Finding the biaxial strain in the (100) plane that gives TiTaO4 (Pmn2_1) a chosen density

The aim is to find the biaxial strain in the (100) plane at which TiTaO4 (Pmn2_1) has a density of 6.877 g/cm³, within 0.020 g/cm³. The runs use PET-OMat-S in UPET. Runs can be made at -2, -1, 0, +1 and +2 % only.

The search starts at 0 %. This gives 7.059 g/cm³.

The last result was too high. In general, stretching a crystal usually lowers its density. This led to +2 % as the next setting, with a result of 6.874 g/cm³. This is close enough to the target. The search took two runs in all.